At which biaxial strain in the (111) plane does the density of AlNi (CsCl type) come to 6.058 g/cm³, within a tolerance of 0.010 g/cm³? To answer this, a series of PET-OMat-S calculations was run in UPET. Calculations are available only at -1.6, -0.8, 0, +0.8 and +1.6 %, so the answer can be given only in terms of these settings.

A first calculation at 0 % gives a value of 5.920 g/cm³. It is established that stretching a crystal usually lowers its density. As the value found up to this point is too low, the search continued at -0.8 %, where the calculation gave 5.992 g/cm³. A linear estimate based on the last two runs puts the target near -1.53 %. Since the closest setting available is -1.6 %, the run is made there, with a result of 6.062 g/cm³. The result is thus within the tolerance, which concludes the search after three runs.

The complete sequence of runs set out above is given in the table below, from the first calculation to the last.

| strain (%) | density (g/cm³) |
|---|---|
| 0 | 5.920 |
| -0.8 | 5.992 |
| -1.6 | 6.062 |